## Selecting among films with (11-20) faces by maximum atomic spin moment

This section looks for one among 11 films with (11-20) faces with a maximum atomic spin moment of 1.774 μB, within 0.050 μB. Candidates are calculated one at a time with PBE in GPAW 26.7.0. The crystal structures had been relaxed with PBEsol before these calculations.

Earlier calculations give the density of states near the Fermi level for every candidate. They are listed below.

| candidate | crystal structure | film | DOS within 0.2 eV of the Fermi level (states/eV per atom) |
|---|---|---|---|
| CoPd(11-20) | – | 8 Å, Pd at the surface | 1.137 |
| VC(11-20) | WC type | 9.8 Å | 0.695 |
| CoCu(11-20) | R-3m | 4.9 Å | 0.982 |
| Co3Ag2Pd(11-20) | – | 8 Å, Pd at the surface | 1.075 |
| FeCo3Pd2(11-20) | – | 8 Å, Fe at the surface | 1.063 |
| CoCu2(11-20) | CdI2 type | 6.2 Å | 0.814 |
| Co3Pd2Pt(11-20) | – | 8 Å, Pt at the surface | 1.251 |
| CoCuPt(11-20) | P3m1 | 6.6 Å | 1.038 |
| CoRh(11-20) | R-3m | 3.9 Å | 1.704 |
| FePd(11-20) | R-3m | 8.0 Å | 0.829 |
| Fe2TeSe(11-20) | P-6m2 | 5.8 Å | 0.958 |

Earlier results for films with (11-20) faces show that those with a higher density of states near the Fermi level mostly have a larger maximum atomic spin moment. This guides the choice.

First, CoCuPt(11-20) is calculated. The result is 1.922 μB.

Since this is too high, CoCu(11-20) is chosen next. Its density of states near the Fermi level, 0.982 states/eV per atom, is lower. It gives 1.808 μB.

That matches the target. No further crystal needs to be checked.